### Choice of the biaxial strain in the (001) plane for a prescribed density of GaInBi2 (P4/mmm)

At which biaxial strain in the (001) plane does GaInBi2 (P4/mmm) attain a density of 8.62 g/cm³ (tolerance 0.02 g/cm³)? This is addressed with PBE calculations performed in VASP. Calculations are available only at the following settings: 0, +1.5, +3 and +4.5 %.

Starting at 0 %, the calculation returns 8.87 g/cm³. The current value is too high. Since stretching a crystal usually lowers its density, the next run uses +3 % and gives 8.63 g/cm³. With this result inside the tolerance, the search concludes after two runs.